# Controlling the in-plane stress of WSi2 (P6_222) through the biaxial strain in the (11-20) plane

Calculations with PBEsol in VASP 6.6.1 were used to establish the biaxial strain in the (11-20) plane at which WSi2 (P6_222) attained an in-plane stress of −12.29 GPa, with a tolerance of 1.00 GPa. The grid of settings comprised -2, -1, +1 and +2 % only.

A first calculation was made at +1 % and gave 5.07 GPa. The result was too high. It is known that more stretching needs more tensile stress. The search therefore moved to −2 %, and this run gave −11.78 GPa. This agreed with the target of −12.29 GPa within the tolerance, and no more runs were needed after two runs.